Finding the biaxial strain in the (001) plane that gives Ni3Cu3Sn2 (Pmm2) a target volume per atom

At which biaxial strain in the (001) plane does the volume per atom of Ni3Cu3Sn2 (Pmm2) reach 13.49 Å³, within 0.01 Å³? We answer this with MACE-MPA-0 calculations in MACE. Our choice is restricted to -1, -0.5, 0, +0.5 and +1 %, because these are the only settings at which a run can be done.

We begin with 0 %, which gives 13.61 Å³. The current value is too high, and since stretching a crystal usually gives it more volume, we choose -0.5 % for the next run. It yields 13.55 Å³.

Fitting a straight line through the last two results gives about -1.00 %. The next run is at -1 %, as close as we can get, and it gives 13.49 Å³. This matches the target of 13.49 Å³ within the tolerance, so the search stops after three runs.